## Finding the strain along [0001] under uniaxial stress that gives RbLi4La (P6/mmm) the wanted volume per atom

This entry searches for the strain along [0001] under uniaxial stress at which the volume per atom of RbLi4La (P6/mmm) is 34.416 Å³, allowing 0.030 Å³. PBEsol calculations in VASP 6.6.1 supply the values. The setup allows runs at -3, -2, -1 and 0 %, with no settings in between or beyond these.

The run at 0 % comes out at 34.862 Å³.

So far the result is too high. It is known that stretching a crystal usually gives it more volume. That points to -2 % as the next setting, and it gives 34.415 Å³.

The target of 34.416 Å³ is now met within the tolerance, so the search ends after two runs.